Calculations with HSE06, carried out in VASP 6.6.1, are used to find the thickness of a film with (11-20) faces at which TiSiC2 (P3m1) has an electron affinity of 2.95 eV, to within 0.01 eV. Before these calculations, the structures were relaxed with r2SCAN. At settings other than 4.9, 6.5, 8.1 and 9.7 Å, no runs could be done.

At 9.7 Å, the first calculation yields 2.86 eV. The first run was made at one end of the available range of settings, and its value was too low. Only settings on one side therefore remain, and the next run, at 8.1 Å, gives 2.92 eV.

The change was in the right direction but insufficient, so the setting is moved further to 6.5 Å. This gives 2.95 eV. At 6.5 Å the value is 2.95 eV, which satisfies the target. In all, three runs were required.

For reference, the complete sequence of runs is given below.

```
thickness (Å)  electron affinity (eV)
9.7                              2.86
8.1                              2.92
6.5                              2.95
```